The question here is at which share of Na replaced by Li the volume per atom of NaS (P-62m) comes within 0.300 Å³ of 18.342 Å³. I answered it with PBEsol calculations in GPAW. The answer has to come from runs at 0, 33.3, 66.7, 83.3 and 100 %, as I cannot run at any other setting.

At 100 %, the first run gives 16.461 Å³. The first run was at an extreme setting and gave a value that was too low. Only settings on one side of it remain, so I continued with 66.7 %, which gives 18.463 Å³. With this result the search is finished, after two runs in total. Interpolated between the runs, the value of exactly 18.342 Å³ lies at about 68.7 %.